### Search over share of Sb replaced by P for the target entropy at 298 K of KMgSb (P4/nmm)

This entry tracks a search for the share of Sb replaced by P that brings the entropy at 298 K of KMgSb (P4/nmm) to 37.8 J/(K·mol of atoms), within 0.4 J/(K·mol of atoms), using PBEsol calculations in VASP. Bear in mind that we can only look at 0, 25, 50, 75 and 100 %, since those are the settings for which runs can be done here.

The first run, at 50 %, gives 35.8 J/(K·mol of atoms). The result lies below the target. To learn which way to move, a second run was made at 25 %, and it gives 37.6 J/(K·mol of atoms). That meets the target within the tolerance, which ends the search after two runs.